This section looks for the biaxial strain in the (001) plane that brings the mean nearest-neighbour distance of NiSi (Pnma) to 2.282 Å within 0.001 Å. Each run is a PET-OMAD-S calculation in UPET. You can pick from -2, -1, 0, +1 and +2 %, and no other settings are possible for the runs.

The first run, at 0 %, gives 2.266 Å.
It helps to remember that stretching a crystal usually moves its atoms apart. Our value is too low, so +2 % is the next setting on the right side, and it gives 2.282 Å.
With 2.282 Å at +2 %, we are within tolerance, so the search ends here after two runs.